For Mg (hcp), the volume per atom is to be brought to 24.7 Å³, within 0.4 Å³, by choice of pressure. Each run is a calculation with PBE in the unnamed code. The calculations are restricted to the settings -2, -1, 0, 0.9, 2.1, 4.5, 9, 15 and 22.5 GPa.

First run: 0 GPa, result 23.0 Å³. The value so far is too low. Since pressure lowers the volume per atom, the next run uses -2 GPa. It gives 24.5 Å³. This meets the target 24.7 Å³ within the tolerance. The search ends, having taken two runs.